Here is the question. Which of these 11 crystals of space group P-43m has a mean nearest-neighbour distance of 2.3775 Å, within 0.0100 Å? We calculate the mean nearest-neighbour distance one candidate at a time, with PBE in VASP.

One thing is known in advance: the mean atomic mass. This table gives it for each candidate.

| candidate | mean atomic mass (u) |
|---|---|
| GePb4C3 | 117 |
| V4W4Si3Sn | 95 |
| Zr4GeC3 | 59 |
| LiZnN | 29 |
| V4Ni4Si3Pb | 61 |
| MgCd3S4 | 61 |
| Ta4GeC3 | 104 |
| Zn4SeS3 | 55 |
| AlIn3N4 | 53 |
| Zn4Te3O | 83 |
| Si4Ge3C | 43 |

Among crystals of space group P-43m, earlier results link the two properties. A higher mean atomic mass mostly comes with a larger mean nearest-neighbour distance. That guides the next choice.

The search begins with V4W4Si3Sn. Its mean nearest-neighbour distance is 2.5592 Å. The value is above the target. Next comes a crystal with a lower mean atomic mass: V4Ni4Si3Pb, at 61 u. Its result is 2.3788 Å. That is close enough to the target. This crystal is the one, and it took two runs to find.